Among 10 crystals that contain antimony, we look for one with a minimum direct gap of 0.855 eV, to within 0.070 eV. Candidates are calculated one after another with WC in GPAW 26.7.0. The crystal structures had been relaxed with PBEsol beforehand.

For each candidate, the mean atomic mass is already available:

| candidate | mean atomic mass (u) |
|---|---|
| Cs2Al2Sb2O7 (P-3m1) | 52 |
| ScSbO4 (I4_1/amd) | 38 |
| LaCd2SbO6 (R-3) | 58 |
| Al2SbP (R3m) | 52 |
| AlGaInSb3 (Imm2) | 96 |
| ZrCoSb (half-Heusler) | 91 |
| B5Sb2AsN2 (C2) | 40 |
| Al2GaSb3 (P3m1) | 81 |
| Al3SbAsP (Cm) | 51 |
| InAlSb2 (P3m1) | 96 |

The choice is guided by earlier results for crystals that contain antimony: in these, a higher mean atomic mass mostly comes with a smaller minimum direct gap.

For Al2SbP, the first candidate, the calculated minimum direct gap is 0.360 eV. Since the value is below the target, we move to a lower mean atomic mass and take B5Sb2AsN2, whose mean atomic mass is 40 u. The result is 0.814 eV. The tolerance is met, and the search ends with this crystal.